Search for a specified volume per atom among crystals of space group C2/m

The task is to identify which of 13 crystals of space group C2/m has a volume per atom of 34.1 Å³, within 0.6 Å³. The volume per atom is calculated for one candidate at a time with r2SCAN in VASP. For all candidates, the mean atomic mass is available in advance, as given in the following table.

| candidate | mean atomic mass (u) |
|---|---|
| AlGaS3 | 38.6 |
| Ag2CO3 | 46.0 |
| TiPt2SnS8 | 67.8 |
| Ta2Se5 | 108.1 |
| TaMo7 | 106.6 |
| FeRuBi2O6 | 67.1 |
| Sr2ScRuO6 | 41.7 |
| Ta2Nb3P5 | 79.5 |
| Lu2Si2O7 | 47.1 |
| TiSn3Te4S4 | 86.9 |
| Na6CdSn2 | 54.2 |
| RbAu3S2 | 123.4 |
| Zr4TeSeN4 | 62.7 |

The selection relies on a trend seen in earlier results for crystals of space group C2/m: those with a higher mean atomic mass mostly have a larger volume per atom.

1. For TiSn3Te4S4, the first candidate, the calculated volume per atom is 27.9 Å³.
2. To raise the result, the next crystal has a higher mean atomic mass: Ta2Se5, at 108.1 u. Its calculation gives 34.4 Å³.

This is the crystal that was sought, and the search ends.